The task here is to find the shear strain between [11-20] and [1-100] at which the mean nearest-neighbour distance of TaNbC2 (P-6m2) comes to 2.2470 Å, within 0.0008 Å. We answer it by calculation with PBEsol in SIESTA 5.4.2. We are restricted to the settings 0, +1.5, +3 and +4.5 %, since these are the only ones for which calculations can be run.

The search starts at 0 %, where the calculation gives 2.2573 Å.

The first run used a setting at one end of the available range, and its value came out too high. Only the settings on one side of it therefore remain, and the next is +3 %, which gives 2.2491 Å.

The step was in the right direction but too short. A run further on, at +4.5 %, gives 2.2451 Å.

Neither +3 % nor +4.5 % gives a result within the tolerance, although the target of 2.2470 Å lies between them and they are neighbours among the available settings. Of the two, +4.5 % is closer, at 2.2451 Å. Drawing a straight line between the two results, one reaches the target at about +3.8 %.